Using PBE in VASP, we calculate the density of 16 crystals of space group I4/mmm one at a time until one reaches 2.7 g/cm³, within 0.4 g/cm³. We already know the mean atomic mass of every candidate, as the table shows.

\begin{tabular}{lr}
\hline
candidate & mean atomic mass (u) \\
\hline
MgSn2N2 & 57.9 \\
Pt2C & 134.1 \\
SnH2Br2 & 56.1 \\
K2SiB2 & 25.6 \\
Ti2Nb2Ge & 70.8 \\
W2MoGe6 & 99.9 \\
SrSn2O3 & 62.2 \\
Co2Te & 81.8 \\
BiF2 & 82.3 \\
Si3Ge2 & 45.9 \\
PbO3 & 63.8 \\
LiAg2Si2 & 55.8 \\
LaNb2N2 & 70.5 \\
WMo3 & 117.9 \\
KC2 & 21.0 \\
K3Pd & 55.9 \\
\hline
\end{tabular}

Earlier results for crystals of space group I4/mmm show that those with a higher mean atomic mass mostly have a higher density. We use this to guide the choice. We start with LiAg2Si2, whose density comes out at 5.0 g/cm³. That is too high, so we turn to a crystal with a lower mean atomic mass: Si3Ge2, with 45.9 u. It gives 4.6 g/cm³. Too high. A lower mean atomic mass should help, so we try K2SiB2 (25.6 u) and get 2.5 g/cm³. That value matches the target, 2.7 g/cm³, and the search ends after three runs.